This search aims to identify, among 8 crystals of space group P1, one whose effective hole mass equals 0.7 mₑ within 0.1 mₑ. The effective hole mass of each candidate is computed individually with PBE in Quantum ESPRESSO. The table below lists the band gap of each candidate, as obtained in earlier calculations.

| candidate | band gap (eV) |
|---|---|
| MgZn3Si4N8 | 3.28 |
| Li3NbTe4O12 | 3.01 |
| Na2BiSbO4 | 1.29 |
| AlGa5In2O12 | 1.86 |
| ZnAl2P2I2 | 0.92 |
| Li3VTe4O12 | 1.97 |
| Li3TaTe4O12 | 3.05 |
| Zr3HfS8 | 0.77 |

Earlier results show a trend for crystals of space group P1: those with a larger band gap mostly have a larger effective hole mass. Candidates are chosen with this in mind.

The first candidate is Li3NbTe4O12, with a calculated effective hole mass of 2.4 mₑ. Since the value exceeds the target, the next candidate should have a smaller band gap. The calculation for Na2BiSbO4, whose band gap is 1.29 eV, gives 1.2 mₑ. To bring the result down, a candidate with a smaller band gap is needed. The next calculation is for Zr3HfS8, with a band gap of 0.77 eV, and gives 0.5 mₑ. The straight line defined by the two most recent results reaches the target at a band gap near 0.92 eV. Accordingly, ZnAl2P2I2 is calculated next, its band gap of 0.92 eV being the closest among those left. The result is 0.7 mₑ. The result matches the target of 0.7 mₑ within the tolerance, so this crystal is the one sought, found after four runs.